Goal: find among 11 crystals of space group Pm a crystal whose mean nearest-neighbour distance is 1.9869 Å, within 0.0200 Å. Each candidate was calculated separately with PBEsol in VASP.

Each candidate's mean atomic mass was available before the search:

<table>
<tr><th>candidate</th><th>mean atomic mass (u)</th></tr>
<tr><td>Ta2NbAs2P</td><td>105.9</td></tr>
<tr><td>Ni5PtSi4Ge2</td><td>62.2</td></tr>
<tr><td>Zn3Cd3Te4SeS</td><td>96.2</td></tr>
<tr><td>AlIn3PN3</td><td>55.6</td></tr>
<tr><td>ZrHfNbGeO8</td><td>46.9</td></tr>
<tr><td>NbPt4W6Mo</td><td>172.7</td></tr>
<tr><td>ZrIr3Si3Ge</td><td>103.1</td></tr>
<tr><td>Cd3Pd3As2</td><td>100.8</td></tr>
<tr><td>Rb4ZnHgCl8</td><td>63.7</td></tr>
<tr><td>Ti3VSi2Ge2</td><td>49.5</td></tr>
<tr><td>AlGa8InSb10</td><td>95.9</td></tr>
</table>

We used a trend from earlier results for crystals of space group Pm: those with a higher mean atomic mass mostly have a larger mean nearest-neighbour distance. The search began with Ti3VSi2Ge2. Its mean nearest-neighbour distance was 2.4861 Å. Since the result was too high, we chose ZrHfNbGeO8, with a lower mean atomic mass (46.9 u). Its result was 1.9811 Å. ZrHfNbGeO8 met the target with 1.9811 Å, after two runs.